The question is which of 17 crystals that contain aluminium reaches a minimum direct gap of 1.63 eV, to within 0.20 eV. Each candidate is calculated separately with LDA, using VASP 6.6.1.

Earlier calculations give the formation energy of each candidate, as listed below.

| candidate | formation energy (eV/atom) |
|---|---|
| AlIn3N4 (Cm) | -0.525 |
| La2AlGaSe6 (C2/m) | -1.219 |
| Al2Ga4Sb3P3 (P-4m2) | -0.226 |
| Al2Cd3SiO8 (Cm) | -2.293 |
| TaAlSi2O8 (I-4m2) | -3.163 |
| AlInAsP (Pmm2) | -0.359 |
| AlInO3 (Cm) | -2.550 |
| La2AlGaO6 (C2/m) | -3.445 |
| AlInCdO4 (R3m) | -2.231 |
| ScAlN2 (C2/m) | -1.859 |
| AlInCu2SeS3 (P1) | -0.694 |
| La2AlGaS6 (C2/m) | -1.562 |
| AlGaInAs3 (P3m1) | -0.306 |
| La2ScAlO6 (C2/m) | -3.849 |
| Al7GaAs8 (Pm) | -0.448 |
| AlBPN (R3m) | -0.935 |
| AlBiO3 (cubic perovskite) | -2.459 |

Among crystals that contain aluminium, a higher formation energy mostly goes with a smaller minimum direct gap, as earlier results show. We use this to choose among the candidates.

The first calculation is for La2AlGaO6 and gives 3.98 eV. To lower the result, we choose a higher formation energy. The candidate La2AlGaSe6 (-1.219 eV/atom) gives 0.26 eV. From the last two results, a straight line points to a formation energy near -2.039 eV/atom. ScAlN2 is nearest among those left, with -1.859 eV/atom, and gives 1.58 eV. The value is within the tolerance. This crystal is therefore the one sought, and the search ends after three runs.